Crystals that contain calcium with a specified elastic constant C13

The task is to find, among 13 crystals that contain calcium, one with an elastic constant C13 within 1.00 GPa of 23.01 GPa. Each candidate requires a separate PBEsol calculation in GPAW.

Known formation energy of the candidates (earlier calculations):

\begin{tabular}{lrr}
\hline
candidate & structure & formation energy (eV/atom) \\
\hline
Ca4SbAsO & I4mm & -1.71 \\
CaMg2BiAs & P3m1 & -0.72 \\
CaSiGe & R3m & -0.45 \\
CaAlAsO & P6\_3mc & -1.86 \\
CsRbCa2I6 & P4/mmm & -1.76 \\
CaAgTeF & P4/nmm & -1.87 \\
CaAlPO & P6\_3mc & -1.93 \\
CaTaNO2 & P4/mmm & -2.33 \\
Ca2MgS3 & P-3m1 & -1.96 \\
CaYAsS & P4/mmm & -1.85 \\
Ca2AsCl & R-3m & -1.68 \\
Ca3SeO2 & P-3m1 & -2.52 \\
SrCa2F6 & I4/mmm & -3.93 \\
\hline
\end{tabular}

Rule from earlier results, limited to crystals that contain calcium: a higher formation energy mostly goes with a lower elastic constant C13. This rule guides the choice.

Ca2AsCl is calculated first. Its elastic constant C13 is 21.01 GPa. The result falls short of the target. The next candidate has a lower formation energy: CsRbCa2I6 (-1.76 eV/atom), giving 6.49 GPa. The result for CsRbCa2I6 does not follow the rule of thumb and moves away from the target. The formation energy alone does not govern the outcome. The search continues. Since the value lies below the target, CaTaNO2 is chosen for its lower formation energy of -2.33 eV/atom. It yields 92.81 GPa. A linear estimate gives about -1.87 eV/atom for the formation energy required. Among the candidates not yet calculated, CaAgTeF is closest at -1.87 eV/atom. Its result is 45.59 GPa. Too high. Next: CaYAsS, with a higher formation energy (-1.85 eV/atom). Result: 23.14 GPa. With this result the crystal matches the target of 23.01 GPa within the tolerance, and the search stops.